Identification of a crystal with a specified formation energy among crystals that contain zirconium

The formation energy of 12 crystals that contain zirconium is computed candidate by candidate at the PBEsol level in the unnamed plane-wave code until a value of -1.6656 eV/atom within 0.1000 eV/atom is obtained.

Below, the candidates are given with the mean nearest-neighbour distance known from earlier calculations.

| candidate | mean nearest-neighbour distance (Å) |
|---|---|
| ZrHf2C3 (I4/mmm) | 2.302 |
| Lu3ZrP4 (Pm-3m) | 2.689 |
| ScZrGa2Ge2 (Amm2) | 2.775 |
| Zr2Cu (C2/m) | 2.637 |
| Zr4CrN5 (Immm) | 2.206 |
| CaZrAl2O6 (P4/mmm) | 1.966 |
| ZrTiPb2O6 (P4/mmm) | 2.148 |
| ZrHf2WO8 (P-4m2) | 2.078 |
| Zr4HfO10 (R-3m) | 2.188 |
| Zr4GeO10 (Immm) | 2.139 |
| Zr4As4C (I4/mmm) | 2.504 |
| Sr2ZrTiO6 (P4/mmm) | 2.140 |

The choice of candidates is guided by earlier results for crystals that contain zirconium, in which those with a larger mean nearest-neighbour distance mostly show a higher formation energy.

Calculation of the first candidate, ZrHf2WO8, gives -2.9785 eV/atom. A larger mean nearest-neighbour distance is sought next because the value is too low, and ZrHf2C3, with a mean nearest-neighbour distance of 2.302 Å, gives -0.9800 eV/atom. A straight line through the last two results places the target at a mean nearest-neighbour distance of about 2.225 Å. Of the remaining candidates, Zr4CrN5 (2.206 Å) lies closest and gives -1.6080 eV/atom. The target of -1.6656 eV/atom is thus met by this crystal, and no further candidates were examined.